Tuning the maximum zone-centre phonon frequency without LO shift of Sr2NCl (R-3m) by varying the biaxial strain in the (0001) plane

The task is to find the biaxial strain in the (0001) plane at which Sr2NCl (R-3m) has a maximum zone-centre phonon frequency without LO shift of 391 cm⁻¹, within 2 cm⁻¹. For this, calculations are made with PBE in VASP. The choice of settings is limited, since a run can be set up only at -4.5, -3, -1.5 and 0 %.

To begin with, a calculation is made at 0 %. It gives 375 cm⁻¹. A value that is too low was found at the first setting, which lies at the edge of the available range. All remaining candidates are on one side of it. −3 % is therefore chosen, and the result is 406 cm⁻¹. The next setting is found with a straight line through the last two runs, which meets the target at about −1.5 %. At −1.5 %, the nearest setting available, a value of 390 cm⁻¹ is obtained. The result is close enough to the target, 391 cm⁻¹, and no further runs are needed. In total, three runs were made.